### Search over biaxial strain in the (001) plane for a given band gap of CsLiH4SO5 (Cm)

This search varies the biaxial strain in the (001) plane for CsLiH4SO5 (Cm). The target band gap is 4.008 eV, within 0.030 eV. Each run is a calculation with LDA in GPAW 26.7.0. The crystal structures were relaxed beforehand with PBE, a different method. The choice of setting is limited to -3, -1.5, 0, +1.5 and +3 %.

Run 1 is at 0 %. It gives 4.173 eV. Too high. With one run, the way to go is unclear. The second run, at −1.5 %, gives 4.320 eV. From the last two runs, a straight line puts the target at about +1.7 %. At +1.5 %, the closest setting, the run gives 4.022 eV. This is within the tolerance. The search ends.